Adjusting pressure to reach a chosen volume per atom in NaBr (rock salt)

Task: find the pressure at which the volume per atom of NaBr (rock salt) reached 21.690 Å³, within 0.200 Å³. Calculations were run with PBEsol in Quantum ESPRESSO. We could run the calculations at 0, 1.5, 3 and 6 GPa, and at no other settings.

Run 1 was made at 3 GPa and gave 23.448 Å³. Since the value was too high and pressure lowers the volume per atom, the setting was moved to 6 GPa. That run gave 21.784 Å³. The result lay within the tolerance, so the search stopped there.